### Locating a target bulk modulus within crystals that contain aluminium

PET-MAD-S 1.6 calculations in UPET are used to identify, among 11 crystals that contain aluminium, a crystal whose bulk modulus equals 62 GPa within 4 GPa. One candidate is calculated at a time.

Earlier calculations provide the formation energy of every candidate, and these values are collected below.

```
candidate             formation energy (eV/atom)
YAl2InN4 (P3m1)                            -1.09
Sc2AlGaP4 (P4/mmm)                         -0.85
AlGaSbAs (Pmm2)                            -0.36
Al3In3Sb4As2 (P3m1)                        -0.30
Sc2AlIn3N6 (P31m)                          -0.94
Al7Sb2As4P (R3m)                           -0.49
TiAlCuW (F-43m)                             0.12
AlGa3SbP3 (Pmm2)                           -0.45
AlGa3In4Sb4As4 (R3m)                       -0.32
AlGa2In3Sb4P2 (C2)                         -0.27
Th3Al2 (P4/mbm)                            -0.32
```

Among crystals that contain aluminium, a lower bulk modulus has mostly been found together with a higher formation energy in earlier work. The selection is guided accordingly. For AlGa2In3Sb4P2, chosen as the starting candidate, the bulk modulus is found to be 52 GPa. The value falls short of the target, so a candidate with a lower formation energy is chosen. For AlGaSbAs (-0.36 eV/atom), 58 GPa is obtained. This result is within the tolerance, so this crystal was identified as the one sought.